Finding the biaxial strain in the (100) plane that gives Ta2O5 (Pmmn) a chosen minimum direct gap

For Ta2O5 (Pmmn), we look for the biaxial strain in the (100) plane at which the minimum direct gap comes to 3.068 eV, within 0.020 eV. Each run is a calculation with PBE in VASP. Calculations are available only at the following settings: -0.75, 0, +0.75 and +1.5 %.

Our starting point is 0 %, which gives 2.935 eV.

This lies below the target. To learn which way the value moves, we add a run at +0.75 %, and it gives 3.063 eV. The result lies within the tolerance, so no further runs are needed.